### Looking through crystals that contain yttrium for a set value of shear modulus

Aim: find among 13 crystals that contain yttrium one whose shear modulus is 23.3 GPa, within 4.0 GPa. Candidates are run one by one with PET-OMAD-S in UPET 0.3.1. Values of mean nearest-neighbour distance already calculated for the candidates:

| candidate | structure | mean nearest-neighbour distance (Å) |
|---|---|---|
| Y3Sc4N7 | Cm | 2.258 |
| YGa5N6 | P-3m1 | 2.156 |
| YSc4N5 | I4/mmm | 2.209 |
| YP | rock salt | 2.801 |
| Y3Mg2Sn | P-3m1 | 3.154 |
| YAuPb | half-Heusler | 2.917 |
| YNb5VSn6 | Cmm2 | 2.869 |
| Y2GaN3 | Cm | 2.096 |
| Y2Sc3GaN6 | R3 | 2.086 |
| Y3Mg2Zn | P-3m1 | 3.150 |
| Y2Sc3AlN6 | Cm | 2.156 |
| YSc2Ga2N5 | R3m | 2.207 |
| Ca2YPC | P4/mmm | 2.579 |

For crystals that contain yttrium, earlier data show a lower shear modulus mostly accompanying a larger mean nearest-neighbour distance. That trend informs which candidate comes next.

Starting with Y3Sc4N7: 135.7 GPa. Since that is too high, Y3Mg2Zn is run next for its larger mean nearest-neighbour distance (3.150 Å). It gives 23.7 GPa. That matches the target of 23.3 GPa. Search closed after two runs.